Among 10 films with (001) faces, we seek one with an ionisation energy of 8.00 eV within 0.20 eV. The ionisation energy is calculated for one candidate at a time with PBE in VASP. Earlier calculations provide the mean nearest-neighbour distance for every candidate, as summarised in the following table.

| candidate | crystal structure | film | mean nearest-neighbour distance (Å) |
|---|---|---|---|
| RuP4(001) | P-1 | 11.7 Å | 2.2281 |
| TaNO(001) | P2_1/c | 10.3 Å | 1.9769 |
| LaInO3(001) | Pnma | 5.8 Å | 2.1449 |
| NaMgAs(001) | P4/nmm | 7.2 Å | 2.9016 |
| SiO2(001) | P4_32_12 | 7.1 Å | 1.5890 |
| Ba2TiO4(001) | I4/mmm | 20.2 Å | 2.2265 |
| PbTe(001) | rock salt | 19.7 Å | 3.1293 |
| TlI(001) | rock salt | 10.7 Å | 3.4784 |
| NaBr(001) | rock salt | 15.1 Å | 2.9821 |
| SnO2(001) | Pa-3 | 10.3 Å | 2.0592 |

Earlier results for films with (001) faces show that those with a larger mean nearest-neighbour distance mostly have a lower ionisation energy. This tendency guides the choice of candidates. The initial candidate, LaInO3(001), returns an ionisation energy of 4.90 eV. With the result too low, SiO2(001) is selected for its smaller mean nearest-neighbour distance (1.5890 Å). Its calculated value is 8.09 eV. This identifies the crystal sought, and no further candidates need to be examined.